The question for Bi3Te2Se (P3m1) is at which biaxial strain in the (0001) plane its strain normal to the plane reaches 1.09 %, within 0.10 %. We answer it with PET-OMat-S+D3(BJ) calculations in UPET. For this study, runs are limited to -1, -0.5, +0.5 and +1 %, with nothing in between.

The first run, at +1 %, gives -1.75 %. So far the result is too low. We know that a crystal that is stretched in a plane usually gets thinner across it, so that points to +0.5 % as the next setting. It gives -1.05 %. A linear estimate from the last two points puts the target near -1.03 %, so we run the closest setting, -1 %, and get 1.05 %. That is inside the tolerance, so the search stops here after three runs.